Which of these 12 crystals that contain silver has a minimum direct gap of 2.823 eV, within 0.060 eV? I answered this with MS2 calculations in GPAW, one candidate after another. The crystal structures were relaxed beforehand with r2SCAN, not with the method used here.

Each candidate is listed with its mean atomic mass, known beforehand.

```
candidate	structure	mean atomic mass (u)
Ag3SBr	R3	87.11
K5AgSe3	P-62m	60.03
Cs2AgSbCl6	Fm-3m	70.81
AlGaAg2Te4	I-4	102.86
LiScAg2Cl6	Fm-3m	48.03
Ag3SBr	R32	87.11
Ag3SBr	Fmm2	87.11
AlGaAg2Se4	I-4	78.54
AgCSN	R3m	41.49
GaAgTeS	I2_12_12_1	84.31
YAg3Br6	Fm-3m	89.19
AgBiS2	R-3m	95.24
```

Earlier results for crystals that contain silver show that those with a higher mean atomic mass mostly have a smaller minimum direct gap. I use this to guide the choice.

My first calculation is for Ag3SBr (R3). The result is 1.134 eV.

To bring the value up I go to a lower mean atomic mass: LiScAg2Cl6 at 48.03 u gives 2.144 eV.

The value falls short, so the next candidate is AgCSN, with the lower mean atomic mass of 41.49 u. I get 2.788 eV.

This is the crystal I was looking for.